**Finding the share of Ni replaced by Ir that gives NiSi2 (fluorite) the wanted volume per atom**

At what share of Ni replaced by Ir does NiSi2 (fluorite) reach a volume per atom of 13.61 Å³, within 0.10 Å³? To find out, I run calculations with PET-OMAD-S in UPET 0.3.1. For reference, the settings that can be run are 0, 25, 50, 75 and 100 %. Values in between cannot be computed directly.

First run: at 50 %, the value is 14.09 Å³. That is higher than wanted. A second run at 0 %, to find the direction, gives 13.08 Å³. From the last two runs, a linear estimate gives 26 %. The closest setting available is 25 %, and it gives 13.57 Å³. The target of 13.61 Å³ is now met within the tolerance, so the search ends after three runs.